### Search over pressure for a target volume per atom of W3MoO12 (P4mm)

Using PBEsol in VASP 6.6.1, I searched for the pressure at which W3MoO12 (P4mm) has a volume per atom of 12.954 Å³, within 0.050 Å³. Only the settings 0, 4, 8, 12 and 16 GPa are open to calculation here.

My first run was at 0 GPa, and the result is 13.934 Å³. So far the value is too high. Since pressure lowers the volume per atom, I moved to 4 GPa, which gives 13.626 Å³. The linear estimate from the last two runs is about 12.7 GPa. I used 12 GPa, the nearest setting available, and it gives 13.143 Å³. A straight line through the last two runs reaches the target at about 15.1 GPa. The nearest setting available is 16 GPa, which gives 12.935 Å³. I accepted this value, since it lies within the tolerance, and made no further runs.